Which of 12 crystals that contain germanium has a mean nearest-neighbour distance of 2.19 Å, within 0.02 Å? Candidates are calculated one by one with PET-MAD-S 1.6 in UPET. For all candidates, the mean atomic mass is available beforehand:

```
candidate          mean atomic mass (u)
Ta2GeSe (Imm2)                   128.38
PdPt3Si2Ge2 (Pm)                 111.64
Si3Ge4C (Cm)                      48.35
SrNi2Ge2 (I4/mmm)                 70.05
PtIrGe2 (Pmc2_1)                 133.14
Hf6Ta2Si2GeC (C2)                131.14
Si3Ge2PbC2 (Cm)                   57.59
Si4Ge2SnC (Pm)                    48.54
HfSiGe2 (P3m1)                    87.96
HfTiSiGe (Pm)                     81.77
Be2CdGe2 (P4/nmm)                 55.14
Ge3Sn (C2/m)                      84.15
```

For crystals that contain germanium, a higher mean atomic mass has mostly come with a larger mean nearest-neighbour distance in earlier results, and the choice uses this.

1. Starting with SrNi2Ge2 gives 2.54 Å.
2. The last result is above the target, so the search moves to a lower mean atomic mass. Si3Ge4C, with 48.35 u, gives 2.18 Å.

The search ends here, after two runs. This crystal is the one sought.